### Searching crystals that contain lead for a target maximum zone-centre phonon frequency without LO shift

The task is to find, among 14 crystals that contain lead, one with a maximum zone-centre phonon frequency without LO shift of 675.90 cm⁻¹, to within 30.00 cm⁻¹. Each candidate needs its own MACE-MPA-0 calculation in MACE.

Previous calculations supply the mean nearest-neighbour distance of all candidates, listed below.

```
candidate,mean nearest-neighbour distance (Å)
SiGe2PbSe5 (Cm),2.5541
CaNb2PbO6 (P4/mmm),2.1873
TaNbAl2Pb4O12 (I4/mmm),2.1152
Sr2TiPbO6 (Amm2),2.0781
Cd2Pb2Te3Se (Pmmm),3.0876
Pb4Bi2O (I4/mmm),2.8065
Ge2PbSe3 (Immm),2.8418
SrCaPb2S6 (I-42m),2.5791
PbSb2O6 (R-3m),2.0656
NiPbC (half-Heusler),2.4853
Si2SnPbC2 (Imm2),2.1038
Zn2FeRu3Pb2 (I4mm),2.6628
TiNbPb2O6 (P4/mmm),2.1614
TiTa2RuPb4O12 (I4/mmm),2.1303
```

Earlier results for crystals that contain lead show that a larger mean nearest-neighbour distance mostly goes with a lower maximum zone-centre phonon frequency without LO shift. We use this to choose the next candidate. You start with SrCaPb2S6, which gives 499.44 cm⁻¹. To raise the value, you take CaNb2PbO6, with a smaller mean nearest-neighbour distance (2.1873 Å), and obtain 603.97 cm⁻¹. The value is too low. Next is Si2SnPbC2, whose mean nearest-neighbour distance of 2.1038 Å is smaller, and the result is 705.46 cm⁻¹. That matches the target of 675.90 cm⁻¹, and the search ends after three runs.